**Adjusting biaxial strain in the (001) plane in AlGa3O6 (Cm) until the strain normal to the plane matches the target**

I am searching for the biaxial strain in the (001) plane that brings the strain normal to the plane of AlGa3O6 (Cm) to −1.557 %, within 0.200 %. Each run is a PBEsol calculation in VASP. Runs are possible at -3, -1.5, +1.5 and +3 % and at no other setting.

First setting tried: −1.5 %. Result: 1.007 %. So far the result is too high. I know that a crystal that is stretched in a plane usually gets thinner across it, so the next setting to try was +3 %. It gave −1.651 %.

Close enough to −1.557 %. Search done. Interpolated between the runs, the setting for exactly −1.557 % is about +2.84 %.